# Matching a required transverse speed of sound among crystals of space group Cmmm

A transverse speed of sound of 3.06 km/s, within 0.08 km/s, is the target for a search among 13 crystals of space group Cmmm. The calculations use MACE-MPA-0 in MACE, one candidate after another.

Known values of the mean atomic mass for all candidates:

| candidate | mean atomic mass (u) |
|---|---|
| Ru3O8 | 39.20 |
| ZrHf3N4 | 85.34 |
| SnPb3Te4 | 156.34 |
| MgNb2O6 | 34.01 |
| TiNbPd14 | 101.92 |
| HfWSi4 | 79.11 |
| TaMo | 138.45 |
| Ca8Bi4SO | 86.04 |
| NbAlO4 | 30.65 |
| Ba2CaNb3O9 | 49.16 |
| Fe2Co3Pt | 80.59 |
| YCoNi4 | 63.77 |
| Fe5NiPt2 | 91.01 |

The search is guided by a trend seen in earlier results for crystals of space group Cmmm: where the mean atomic mass is higher, the transverse speed of sound is mostly lower.

For the first candidate, SnPb3Te4, the transverse speed of sound comes out as 1.65 km/s. The result is too low. A crystal with a lower mean atomic mass follows, Fe5NiPt2 at 91.01 u, and gives 2.36 km/s. Since the value lies below the target, YCoNi4 is chosen next for its lower mean atomic mass of 63.77 u. It yields 3.01 km/s. This crystal meets the target of 3.06 km/s within the tolerance and is the one that was looked for.